Search over biaxial strain in the (001) plane for a prescribed volume per atom of ScInN2 (P-4m2)

Target: volume per atom of ScInN2 (P-4m2) equal to 14.80 Å³, tolerance 0.01 Å³. Variable: biaxial strain in the (001) plane. Method: PBEsol. Program: VASP 6.6.1. Runs are available only at the following settings: -1, -0.5, 0, +0.5 and +1 %.

The initial calculation at 0 % yields 14.84 Å³. As stretching a crystal usually gives it more volume, a value that is too high indicates on which side to continue. The next run uses -1 % and yields 14.75 Å³.

From a linear estimate the target lies at about -0.44 %. At -0.5 %, the nearest available setting, the value is 14.80 Å³. This value lies within the tolerance around the target of 14.80 Å³, so the search stops here.